Calculations with PBEsol in Quantum ESPRESSO 7.5 serve to locate the strain along [100] under uniaxial stress at which NbAl2Ni9 (P4/mmm) reaches a uniaxial stress of 2.79 GPa, within 0.30 GPa. Only the settings -1.5, -0.75, +0.75 and +1.5 % were available for the runs.

A first run is made at +0.75 % and gives 1.37 GPa.

The value so far is too low. Since more stretching needs more tensile stress, the next setting is +1.5 %, which gives 2.73 GPa.

This is within the tolerance, and the search ends after two runs.